Here we're looking for the pressure that gives CrMoCN (P-6m2) a lattice parameter c of 10.838 Å, within 0.003 Å. The calculations are done with PBEsol in VASP. Keep in mind that the choices are 0, 2, 4 and 8 GPa. We can't do a run at any other setting.

At 2 GPa, the result is 10.824 Å.

So far the result is too low. The physics helps here: pressure usually shortens the lattice parameters. Following that, we pick 0 GPa, which comes out at 10.838 Å. So we're within the tolerance, and that ends the search.